## Searching crystals that contain germanium for a given maximum zone-centre phonon frequency without LO shift

Which of 8 crystals that contain germanium has a maximum zone-centre phonon frequency without LO shift of 473 cm⁻¹? A deviation of up to 10 cm⁻¹ is accepted. The maximum zone-centre phonon frequency without LO shift is computed with optB88-vdW in CP2K, for one crystal after another. Each candidate's mean atomic mass is available before the search starts. The values are as follows.

\begin{tabular}{lrr}
\hline
candidate & structure & mean atomic mass (u) \\
\hline
Si5Ge3 & Cmm2 & 44.8 \\
GeSb2S4 & I-4m2 & 63.5 \\
Si11Ge & Pmm2 & 31.8 \\
GePb2C & P-4m2 & 124.8 \\
GeO2 & rutile & 34.9 \\
Y2Ge2Te5 & P-3m1 & 106.8 \\
SiGe & P3m1 & 50.4 \\
IrRuSiGe & P4mm & 98.5 \\
\hline
\end{tabular}

In earlier results for crystals that contain germanium, the mean atomic mass and the maximum zone-centre phonon frequency without LO shift mostly move in opposite directions. Candidates with a higher mean atomic mass are therefore expected to have a lower maximum zone-centre phonon frequency without LO shift. This guides the choice. The first calculation is for GeSb2S4. The maximum zone-centre phonon frequency without LO shift is 210 cm⁻¹. Since the value is too low, the next crystal needs a lower mean atomic mass. GeO2 has a mean atomic mass of 34.9 u. Its calculated value is 786 cm⁻¹. The last two results define a straight line in mean atomic mass. This line meets the target near 50.4 u. SiGe is nearest to that, at 50.4 u, and gives 466 cm⁻¹. This crystal is the one that was looked for. The search ends here.